## Search among crystals that contain zinc for a given band gap

The task is to find, among 13 crystals that contain zinc, one whose band gap is 1.86 eV within 0.10 eV. Calculations use PBEsol in GPAW, one crystal at a time. The structures used here were relaxed with r2SCAN in advance.

Each candidate's mean atomic mass is known beforehand, as listed below.

```
candidate,mean atomic mass (u)
Mg3Zn2CdTe6 (Pm),90
Zn2SiO4 (I-42d),32
ZnCu2GeTe4 (I-4),97
ZnTe (zinc blende),96
Zn2TeSe (P3m1),84
Zn2CdS3 (Cmc2_1),57
ZnWO4 (P2/c),52
ZnHg2Te3 (Imm2),142
Zn6Se5S (Cm),68
ZnBeTe2 (P3m1),82
ZnSnP2 (I-42d),62
Mg2ZnCdHg2Te6 (Pmn2_1),116
Mg3ZnSi2Sn2O12 (P1),31
```

The choice is guided by earlier results for crystals that contain zinc: where the mean atomic mass is higher, the band gap is mostly smaller.

Mg3ZnSi2Sn2O12 is run first and yields 2.22 eV.

Above the target. A higher mean atomic mass is tried with ZnWO4 (52 u), which gives 2.66 eV.

For ZnWO4, the result moved away from the target. Mean atomic mass does not tell the whole story, so the search continues. As the result was above the target, the next candidate needed a higher mean atomic mass. ZnBeTe2, with 82 u, gave 1.88 eV.

With this result the search is complete: this crystal meets 1.86 eV.